### Finding the right biaxial strain in the (0001) plane for a chosen strain normal to the plane in Si11GeC2 (R3m)

The question here is which biaxial strain in the (0001) plane brings the strain normal to the plane of Si11GeC2 (R3m) to -0.59 %, within 0.10 %. We answer it with PET-OMat-S calculations in UPET 0.3.1. Runs are possible at -2.4, -1.2, +1.2 and +2.4 %, and at no other settings.

To begin with, a run at -1.2 % gives 0.56 %. With the current value too high, we can use a simple physical fact. A crystal that is stretched in a plane usually gets thinner across it. Following this, the search moves to +1.2 % and obtains -0.53 %. That is close enough, and the search ends.